# Locating the pressure at which Ta2Se5 (Cmmm) reached the desired lattice parameter b

In this section, the pressure was sought at which the lattice parameter b of Ta2Se5 (Cmmm) reached 14.6485 Å to within 0.0400 Å. The runs were made with SevenNet-l3i5 in SevenNet 0.13.0. No settings other than 0, 0.5, 1, 1.5 and 2 GPa could be used for the runs.

Starting at 0 GPa, the calculation gave 15.5073 Å. Because pressure usually shortens the lattice parameters, and the value up to this point was too high, 0.5 GPa was taken as the next setting. It yielded 15.2418 Å.

A straight line through the two most recent runs met the target at roughly 1.62 GPa. Since 1.5 GPa was the nearest available setting, it was taken next. It gave 14.7855 Å. The last two runs, joined by a straight line, pointed to about 1.80 GPa. The next run was therefore made at 2 GPa, the nearest setting available, and gave 14.6502 Å. The result was therefore close enough to the target of 14.6485 Å, and no further runs were made.